**Search for the biaxial strain in the (001) plane that gives Pb8SeS7 (P2/m) the wanted strain normal to the plane**

For Pb8SeS7 (P2/m), the biaxial strain in the (001) plane was sought at which the calculated strain normal to the plane equals 1.62 % within 0.20 %. All runs used r2SCAN in VASP. Runs are restricted to -1.5, -0.75, +0.75 and +1.5 %.

A value of -1.58 % is obtained in the first run, at +1.5 %. Given that a crystal that is stretched in a plane usually gets thinner across it, and that the value so far is too low, the next setting is +0.75 %. It gives -0.79 %. A linear estimate from the last two points puts the target near -1.54 %, so the next run is at -1.5 %, the closest available setting. It yields 1.53 %. Since this is within the tolerance, no further runs are needed, and the search is complete after three runs.

Listed in the following table, in the order in which they were carried out, are all runs described above.

```
strain (%)  normal strain (%)
1.5                     -1.58
0.75                    -0.79
-1.5                     1.53
```